Searching crystals that contain arsenic for a wanted effective hole mass

I am searching 13 crystals that contain arsenic for an effective hole mass of 0.239 mₑ, within 0.006 mₑ, calculating one candidate at a time with mBJ in VASP 6.6.1. Before these runs, the structures were relaxed with PBEsol.

I collected the band gap of the candidates from earlier calculations:

```
candidate,band gap (eV)
Al3As2P (Cm),2.16
Ca12As3PN4 (Pm),1.70
AlIn2AsP2 (Imm2),1.97
Al3InAs2P2 (Pmm2),1.85
Ga3In3Sb3As2P (Pm),0.30
Al2GaAs3 (Imm2),2.18
AlGaB2As4 (P-42m),1.25
Al4Sb3As (P-43m),1.36
Al5Ga2As7 (C2),2.19
In2BAsP2 (Imm2),0.99
Al5Sb3As2 (I-4m2),1.45
AlGaInAs3 (P3m1),1.05
Al2BAsP2 (I-4m2),1.39
```

Previous results for crystals that contain arsenic link a larger band gap with a larger effective hole mass in most cases, and I choose the next candidate with that in mind.

I started with Al5Ga2As7 and got 0.274 mₑ. Too high. I moved to Al3InAs2P2, whose band gap is smaller (1.85 eV), and got 0.350 mₑ. With Al3InAs2P2 the result got further from the target, so the band gap alone does not decide it. To bring the value down I chose AlGaInAs3, whose band gap of 1.05 eV is smaller. Its result is 0.215 mₑ. A straight line through the last two results puts the target at a band gap of about 1.19 eV. Among those left, AlGaB2As4 comes nearest (1.25 eV), and it gives 0.245 mₑ. Close enough to 0.239 mₑ. This is the one.